**Step by step: reaching a chosen lattice parameter b in Co2PdRuSi8 (Pmmm) by changing the pressure**

Using PBEsol in the unnamed code, we calculate the lattice parameter b of Co2PdRuSi8 (Pmmm) at several settings of the pressure, looking for the one that gives 5.796 Å within 0.006 Å. Runs are available at 0, 4, 8, 12 and 16 GPa and at no other settings.

We start at 0 GPa and get 5.831 Å. The result is too high, and pressure usually shortens the lattice parameters. Following that, we choose 8 GPa for the next run and obtain 5.769 Å. Drawing a straight line through the last two results, we expect the target near 4.5 GPa. We run at 4 GPa, the closest setting we can use, and get 5.798 Å. That is within the tolerance, and no further runs are needed.